### Biaxial strain in the (001) plane needed for a chosen band gap in CrPO4 (Cmcm)

We look for the biaxial strain in the (001) plane at which CrPO4 (Cmcm) has a band gap of 4.415 eV. A deviation of up to 0.010 eV is accepted. Each run is a PBE0 calculation with VASP. Structure relaxation was done separately, with r2SCAN. Runs can be done at -3, -1.5, 0, +1.5 and +3 % and nowhere else. Any answer has to come from one of these settings.

At +1.5 %, the first calculation gives 4.286 eV. Too low so far. We do not yet know which way to move, so we test 0 %. This gives 4.355 eV. Drawing a straight line through the last two results gives about -1.3 %. The next run is at -1.5 %, the nearest option. The result is 4.415 eV. This value is close enough to the target of 4.415 eV. The search took three runs.